For SiO2 (rutile), the thickness of a film with (100) faces is varied until the electron affinity is 4.02 eV within 0.01 eV. Each run is an AM05 calculation in SIESTA 5.4.2. These calculations use structures previously relaxed with PBEsol. Calculations are available at 6.3, 10.5, 14.7 and 18.9 Å and at no other settings.

A first calculation at 14.7 Å yields 3.96 eV. The result lies below the target, so a second run at 6.3 Å is needed to find the direction. It gives 4.17 eV. With the target between the values at 6.3 Å and 14.7 Å, the run at 10.5 Å gives 4.02 eV. Target reached within the tolerance after three runs, so no further runs are needed.